Search over biaxial strain in the (11-20) plane for a given minimum direct gap of Ga5InN6 (R3)

The aim is to find the biaxial strain in the (11-20) plane at which the minimum direct gap of Ga5InN6 (R3) reaches 2.34 eV, to within 0.02 eV. This is answered with HSE06@PBE calculations in GPAW. Each structure had already been relaxed with PBE, and these calculations were performed on the resulting geometries. The set of permitted settings is limited to -0.8, 0, +0.8 and +1.6 %, and any run must use one of these.

At +1.6 %, the starting point, the result is 2.07 eV. Next is +0.8 %, which gives 2.20 eV. It was chosen because the first run, at an extreme of the range, gave a value below the target, so only one side of the range was left to search.

A straight line through the last two runs reaches the target at about −0.06 %. The nearest available setting is 0 %, which gives 2.33 eV. The result is within tolerance, which concludes the search.